The target is a maximum atomic spin moment of 2.2 μB, within 0.1 μB, among 11 crystals that contain chromium. Calculations with PBEsol in the unnamed code were done for one candidate at a time. Values of the volume per atom from earlier calculations are available for all the candidates and are listed in the table.

| candidate | volume per atom (Å³) |
|---|---|
| CrAs (NiAs type) | 15.290 |
| TiCrO3 (R3c) | 9.685 |
| CrPdPt2 (P4/mmm) | 14.274 |
| ZrCr3CN3 (P3m1) | 8.997 |
| ScCrH2 (Pmmm) | 10.008 |
| Hf5Cr2WN8 (Cm) | 10.700 |
| Ti3CrN4 (C2/m) | 9.026 |
| KCrS2 (R-3m) | 19.625 |
| NaCr3N (P-4m2) | 12.566 |
| MnCrB2 (I-4m2) | 8.073 |
| LiNbCrO4 (P4_322) | 10.664 |

For crystals that contain chromium, earlier results suggest that a larger volume per atom usually goes with a larger maximum atomic spin moment. This trend helped to decide which candidate to try next.

I began with ZrCr3CN3, which gives 0.1 μB. As this is too low, a crystal with a larger volume per atom was needed, and KCrS2, at 19.625 Å³, gives 2.7 μB. The value is above the target, so the next candidate has a smaller volume per atom. This is CrAs (15.290 Å³), which gives 2.2 μB. The result is within the tolerance of the target, which means this is the crystal being looked for. The search took three runs.